At what biaxial strain in the (0001) plane does the mean nearest-neighbour distance of Zn3TeSeS (P3m1) reach 2.4421 Å, within 0.0010 Å? We answer this with PBE calculations in VASP 6.6.1. The calculations can be done at -1.5, -0.75, 0, +0.75 and +1.5 %. No other settings are available.

At 0 %, the first run gives 2.4557 Å. With the value too high, we look to what we know: stretching a crystal usually moves its atoms apart. This points to −1.5 %, which gives 2.4418 Å. The search ends here, after two runs, since this result meets the target within the tolerance. An interpolation between the runs puts exactly 2.4421 Å at roughly −1.468 %.